The aim was a mean nearest-neighbour distance of 2.9043 Å for PbS (rock salt), with a tolerance of 0.0040 Å, reached by varying the share of Pb replaced by Sn. All runs were done in the unnamed code at the r2SCAN level. Runs were available for 0, 25, 50, 75 and 100 %, and only for these.

The run at 0 % came first and yielded 2.9899 Å. Next came 50 %, which gave 2.9485 Å. It was chosen because the first run, made at an extreme setting, had given a value that was too high, leaving settings on one side only.

The step had been in the right direction but too short. The next run, at 100 %, went further and gave 2.9027 Å. Since this met the target within the tolerance, the search was complete after three runs.